At which pressure does the density of Ni3PtSi4 (R3) come to 8.723 g/cm³, within 0.020 g/cm³? We settle this by calculations with LDA in VASP. Calculations are available only at the following settings: 0, 3, 6 and 12 GPa.

We begin at 0 GPa and obtain 8.484 g/cm³. The value so far is too low. Since pressure raises the density, the next setting to try is 6 GPa, which gives 8.718 g/cm³. Since this agrees with 8.723 g/cm³ within the tolerance, the search is complete after two runs.